Determination of the thickness of a film with (10-10) faces required for a given electron affinity of MgTe (wurtzite)

We determine the thickness of a film with (10-10) faces for which the electron affinity of MgTe (wurtzite) comes to 2.72 eV, within 0.02 eV, by a sequence of calculations with HSE06@PBE in GPAW 26.7.0. The crystal structures had previously been relaxed with PBE. At settings other than 4, 8, 12 and 16 Å, no runs could be done.

The calculation at 8 Å serves as a starting point and gives 3.09 eV.

The result exceeds the target, and one run alone does not show which way the setting should change. A second run at 16 Å gives 3.15 eV.

Since the result departed from the target, the direction is reversed and the next run is at 4 Å. It yields 2.72 eV.

The deviation from the target is now within the tolerance, and the search is concluded.